### On the choice of strain along [11-20] under uniaxial stress that gives Zn3Be2SeS4 (R3m) a desired minimum direct gap

The question here is at which strain along [11-20] under uniaxial stress the minimum direct gap of Zn3Be2SeS4 (R3m) reaches 3.40 eV, within 0.01 eV, and calculations with r2SCAN in VASP are used to answer it. Before these calculations were made, the structures had been relaxed with a different method, PBEsol. The search is confined to the settings 0, +0.8, +1.6 and +2.4 %, since these are the only ones at which a run can be made.

Starting at 0 %, one obtains 3.44 eV.

The search began at an end of the available settings, where the result proved too high. With every remaining option on the opposite side, the natural next step was +0.8 %, and it produced 3.41 eV.

With this value inside the tolerance, the search comes to an end.